We want to find the biaxial strain in the (0001) plane at which ScGaN2 (R-3m) has a Young's modulus of 263 GPa, give or take 2 GPa. To get there we run PBEsol calculations in Quantum ESPRESSO. The settings we can run are -0.5, 0, +0.5 and +1 %, and those are the only ones available to us.

The first run is at +1 %, and it gives 250 GPa.

Starting at the edge of the available settings gave a value below what we want. Nothing lies past that edge, so the search can only continue inward, with +0.5 %. That run gives 262 GPa. That falls within the tolerance, so we are done.